The search ran over 13 crystals of space group R3m that contain phosphorus, looking for a minimum direct gap of 2.556 eV within 0.080 eV. Candidates were calculated one after another with PBEsol in VASP 6.6.1. The table below gave the volume per atom for every candidate, taken from earlier calculations.

```
candidate,volume per atom (Å³)
Al7Sb2As4P,24.284
AlGa4As3P2,21.669
Na4ZnAsP,25.519
Al4GaSb3P2,25.410
Al4InP5,21.389
InBSbP,21.542
Al2AsP,21.659
Li3AgPCl,19.592
Al3B2As2P3,17.674
AlIn4P5,24.352
B5As4P,13.208
Ga3PO7,11.115
Al7As3P4,21.490
```

For crystals of space group R3m that contain phosphorus, earlier results suggested that when the volume per atom was larger, the minimum direct gap was mostly smaller. That steered the choice.

We started with Li3AgPCl, which gave 2.136 eV.

Since the result was below the target, we moved to a smaller volume per atom and took Al3B2As2P3 (17.674 Å³), which gave 0.490 eV.

For Al3B2As2P3 the value went the wrong way, which showed that volume per atom did not tell the whole story. The search continued. Since the result was below the target, we moved to a smaller volume per atom and took Ga3PO7 (11.115 Å³), which gave 3.395 eV.

We drew a straight line through the last two points, which hit the target at a volume per atom of about 13.009 Å³. The closest remaining candidate was B5As4P (13.208 Å³), and it came out at 2.506 eV.

That matched the target of 2.556 eV, and the search ended after four runs.